This section determines, by r2SCAN calculations in VASP 6.6.1, the biaxial strain in the (110) plane that brings the mean nearest-neighbour distance of La2Ti2O7 (Fd-3m) to 2.0684 Å within 0.0005 Å. The set of permitted settings is restricted to 0, +1, +2 and +3 %.

At 0 % the calculation yields 2.0648 Å. The setting +1 % is chosen next, since the value so far is too low and stretching a crystal usually moves its atoms apart. The calculation at +1 % gives 2.0681 Å. The deviation from 2.0684 Å is within the tolerance. The search is complete after two runs.